The band gap of crystals of four elements and selection of a candidate with the target value

The aim was to find which of 11 crystals of four elements has a band gap of 0.50 eV to within 0.10 eV. Candidates were calculated one after another with VASP at the PBE level. For each candidate, the formation energy obtained in earlier calculations is summarized in the table below.

```
candidate            formation energy (eV/atom)
NaAgPdH4 (P4_2/mmc)                     -0.0188
In3NiAg2Au9 (P3m1)                      -0.0248
CdHgAsBr (R3m)                          -0.2586
Na4Ta3SbO12 (P-1)                       -2.3955
YSc2AlN4 (I-4m2)                        -1.4864
AlInCo2Cu2 (P3m1)                        0.2321
KHf2FeO6 (Amm2)                         -2.4908
Zr2HfTiS8 (I-42m)                       -1.2580
Ca2ScTaO6 (I4/m)                        -3.1780
Al5SbAs3P (Imm2)                        -0.4206
CaCdPCl (Pmm2)                          -0.9884
```

Among crystals of four elements, a higher formation energy has been found in earlier results to go mostly with a smaller band gap, and the selection was guided accordingly. The search was started with AlInCo2Cu2, giving 0.00 eV. As the value was too low, CdHgAsBr was taken next because of its lower formation energy of -0.2586 eV/atom. A value of 0.00 eV was obtained. This result is too low, so a crystal with a lower formation energy was chosen next: CaCdPCl, whose formation energy is -0.9884 eV/atom. It gave 0.00 eV. A crystal with a lower formation energy was required, since the result was too low. For YSc2AlN4, with -1.4864 eV/atom, the calculation yielded 0.45 eV. With this value, the crystal sought was found, and no further candidates were examined.